Calculations with PBE in GPAW 26.7.0 are used to determine the thickness of a hydrogen-capped film with (110) faces at which the electron affinity of SiSn (zinc blende) equals 3.47 eV, within 0.01 eV. The calculations were performed on structures previously relaxed with PBEsol. It is assumed that runs are possible at 6.4, 8.5, 10.6 and 12.7 Å and at no other settings.

The search is begun at 12.7 Å, where 3.52 eV is found.

At the first setting, which lies at one end of those available, the value is too high. It follows that the next candidate is 10.6 Å. This run gives 3.47 eV.

This is within the tolerance, and the search is ended.